At which biaxial strain in the (001) plane does the mean nearest-neighbour distance of Sr3Ti2SnO9 (Cmmm) come to 2.1383 Å, within 0.0010 Å? We answer this with rigid-ion Morse runs in LAMMPS. The only settings we can calculate are 0, +0.8, +1.6 and +2.4 %.

First run at +0.8 %: 2.1300 Å. So far the value is too low, and stretching a crystal usually moves its atoms apart. This points to +1.6 % as the next setting. It gives 2.1379 Å. This meets the target of 2.1383 Å, so no further runs are needed.